Target for SnCl4 (P2/c): band gap of 1.810 eV, tolerance 0.003 eV. The setting varied is biaxial strain in the (001) plane. Calculations use rev-vdW-DF2 in CP2K 2026.2. The available settings are -4.5, -3, -1.5 and 0 %, and no others can be run.

First run at 0 % gives 1.831 eV. Run one sat at the edge of the available settings and came out too high. With one side left to search, -1.5 % is next. Result: 1.816 eV.

The step went the right way but too little. At -4.5 % the result is 1.653 eV. Next setting -3 %, between -4.5 % and -1.5 %. Result: 1.808 eV. Close enough to the target of 1.810 eV. Search finished.